**Maximum atomic spin moment of Fe (bcc) as a function of share of Fe replaced by Mn**

At which share of Fe replaced by Mn does Fe (bcc) attain a maximum atomic spin moment of 2.08 μB, to within 0.01 μB? This was determined from LDA calculations performed with SIESTA. These calculations were performed on structures relaxed earlier with PBEsol. Calculations are available only at the following settings: 0, 25, 50 and 100 %.

An initial calculation at 100 % yields 0.36 μB. The first run used the extreme setting and returned a value that was too low. This left settings on a single side of it, of which 50 % was tried next. The result was 1.71 μB. A linear estimate from the last two results places the target near 36 %. At the closest available setting, 25 %, we obtain 2.07 μB. The tolerance is thus satisfied, and the search terminates after three runs.